Which biaxial strain in the (100) plane brings the mean nearest-neighbour distance of TaPt3Se8 (P2/m) to 2.547 Å? We accept results within 0.001 Å. Each run is done with VASP at the PBE+D3(BJ) level. Runs can be done at 0, +1.2, +2.4 and +3.6 % and nowhere else. Any answer has to come from one of these settings.

Starting point: 0 %. This gives 2.536 Å.

The last result is too low. The relevant physics is that stretching a crystal usually moves its atoms apart. +2.4 % lies on the side this suggests. Its result is 2.547 Å.

That is within the tolerance of the target. The search ends here.